# Search among crystals that contain tungsten for a target density of states near the Fermi level

The search covers 10 crystals that contain tungsten, with a target density of states near the Fermi level of 0.39 states/eV per atom and a tolerance of 0.02 states/eV per atom. Calculations are made with PW91 in GPAW, one candidate at a time. Prior to these calculations, the structures had been relaxed with PBEsol.

For each candidate, the known mean atomic mass is given in the following table.

```
candidate  structure  mean atomic mass (u)
PtWO4           Cmmm                 73.82
WMoSi4        P4/mmm                 65.36
WMoSi3Ge        P4mm                 72.78
MnWO4           Cmmm                 50.46
WAs           I4_1md                129.38
VWC           Pmn2_1                 82.26
WSi2          I4/mmm                 80.00
AlW2N       P6_3/mmc                102.17
Ti2WSi6         C2/m                 49.79
W3Mo4            R3m                133.62
```

Among crystals that contain tungsten, a higher mean atomic mass has mostly been found together with a higher density of states near the Fermi level in earlier calculations, and the search is guided accordingly.

1. For WMoSi3Ge, the first candidate, the density of states near the Fermi level comes out as 0.10 states/eV per atom.
2. The result is too low. AlW2N, whose mean atomic mass is higher at 102.17 u, follows and gives 0.50 states/eV per atom.
3. Too high. A lower mean atomic mass is chosen next, that of VWC (82.26 u), which yields 0.52 states/eV per atom.
4. VWC does not follow the rule of thumb, as its result moved away from the target. The mean atomic mass thus does not account for everything, and the search is continued. Since the value is too high, PtWO4 is calculated next for its lower mean atomic mass of 73.82 u. The result is 0.39 states/eV per atom.

With four runs made in total, this crystal is identified as the one sought.